The task is to find, among 10 crystals that contain sodium, a crystal whose maximum zone-centre phonon frequency without LO shift is 1070.4 cm⁻¹ within 30.0 cm⁻¹. Calculations with PBEsol in SIESTA 5.4.2 treat one candidate after another.

Known from earlier work, the mean nearest-neighbour distance of each candidate is shown below.

```
candidate              mean nearest-neighbour distance (Å)
NaScSn (half-Heusler)                               2.9071
NaMo3O9 (P6/mmm)                                    1.9653
KNaGeF6 (F-43m)                                     1.9981
NaHO (P2_1/m)                                       1.4276
NaAsPI (P4mm)                                       2.6065
NaScS2 (R-3m)                                       2.6442
BaNa2IN (P4/mmm)                                    2.7126
NaO3F (P2_13)                                       1.7813
NaPb (P4/mmm)                                       3.3890
Na2TaNbO6 (R-3)                                     2.0642
```

Within crystals that contain sodium, earlier results link a larger mean nearest-neighbour distance to a lower maximum zone-centre phonon frequency without LO shift in most cases. This points the search to the next candidate. Starting with NaAsPI, we obtain a maximum zone-centre phonon frequency without LO shift of 496.8 cm⁻¹. The result is below the target. We turn to KNaGeF6, whose mean nearest-neighbour distance is smaller at 1.9981 Å, and obtain 590.3 cm⁻¹. This is too low, so a crystal with a smaller mean nearest-neighbour distance is next: NaO3F, with 1.7813 Å. It gives 1050.3 cm⁻¹. This crystal is therefore the one sought, and the search ends after three runs.